A target band gap among crystals with the zinc-blende structure

Here the question is which of 13 crystals with the zinc-blende structure has a band gap of 1.9 eV, within 0.1 eV. To answer it, I calculate the band gap with MS2 in GPAW, one crystal at a time. The crystal structures used here had already been relaxed with r2SCAN. The table below gives the mean atomic mass of each candidate, which is known in advance.

```
candidate  mean atomic mass (u)
GaN                       41.87
ZnN                       39.69
SnTe                     123.16
GaSb                      95.74
InP                       72.90
GaBi                     139.35
SnC                       65.36
SiGe                      50.36
AlP                       28.98
InAs                      94.87
AlN                       20.49
GeSn                      95.67
SiSn                      73.40
```

Within crystals with the zinc-blende structure, the earlier data show that a higher mean atomic mass usually means a smaller band gap. This guides which crystal I look at next. I begin the search with ZnN and obtain a band gap of 0.0 eV. To bring the value up, I go to a crystal with a lower mean atomic mass: AlN (20.49 u). It gives 3.6 eV. From the last two results, a straight line suggests a mean atomic mass near 29.56 u. I take AlP, the nearest of those left at 28.98 u, and obtain 2.0 eV. So this is the crystal the search was after, and I stop here.